Search over pressure for a chosen lattice parameter c in WSnO5 (I4mm)

At which pressure does the lattice parameter c of WSnO5 (I4mm) come to 9.21 Å, within 0.03 Å? Calculations with PBEsol in GPAW are used to answer this. Calculations are available only at the following settings: 0, 2, 4 and 8 GPa.

The first setting tried is 0 GPa, and the value there is 9.29 Å.

The next run uses 4 GPa and gives 9.03 Å. This choice follows from the value so far being too high, since pressure usually shortens the lattice parameters.

The last two runs, joined by a straight line, point to about 1.2 GPa. The nearest setting that can be used is 2 GPa, giving 9.16 Å.

No setting meets the tolerance. The neighbouring settings 0 GPa and 2 GPa give results on either side of the target of 9.21 Å, but neither is close enough. The nearer is 2 GPa, at 9.16 Å, and linear interpolation between the two places the target at about 1.2 GPa.